We calculate the longitudinal speed of sound of 15 crystals that contain aluminium one by one with MACE-MPA-0 in MACE until one lands within 0.2 km/s of 6.2 km/s. Earlier calculations supply the mean nearest-neighbour distance for every candidate. The table collects these values.

\begin{tabular}{lrr}
\hline
candidate & structure & mean nearest-neighbour distance (Å) \\
\hline
La2Al6AuPt & Cm & 2.6431 \\
AlGaIn2S6 & P-6m2 & 2.4511 \\
AlB5As2P4 & Cm & 2.0165 \\
ZnAlAsSe & R3m & 2.4544 \\
AlCo2W & P4/mmm & 2.4972 \\
Al7As3P4 & R3m & 2.4074 \\
Al2SbP & P-4m2 & 2.4755 \\
Al5GaN6 & P31m & 1.9084 \\
Al3AsP2 & I-4m2 & 2.3967 \\
SrAl2 & cubic Laves & 3.0931 \\
AlGaIn3As5 & R3m & 2.5583 \\
MgAl2Ga & I-4m2 & 2.9300 \\
YAlIn2N4 & I-4 & 2.0348 \\
ScAl3Ga2B2N8 & Cm & 1.7399 \\
LuAl3 & P6\_3/mmc & 2.8204 \\
\hline
\end{tabular}

The choice draws on earlier results for crystals that contain aluminium: where the mean nearest-neighbour distance is larger, the longitudinal speed of sound is mostly lower.

The first calculation, for Al5GaN6, returns a longitudinal speed of sound of 9.4 km/s. That is too high, so the next candidate has a larger mean nearest-neighbour distance: La2Al6AuPt, at 2.6431 Å. It gives 4.7 km/s. From the last two results, a linear estimate gives a mean nearest-neighbour distance of about 2.4086 Å. The closest candidate left is Al7As3P4 (2.4074 Å), which gives 7.0 km/s. A straight line through the last two results puts the target at a mean nearest-neighbour distance of about 2.4894 Å. The closest remaining candidate is AlCo2W, at 2.4972 Å, and it gives 6.2 km/s. This crystal meets the target of 6.2 km/s, so the search ends after four runs.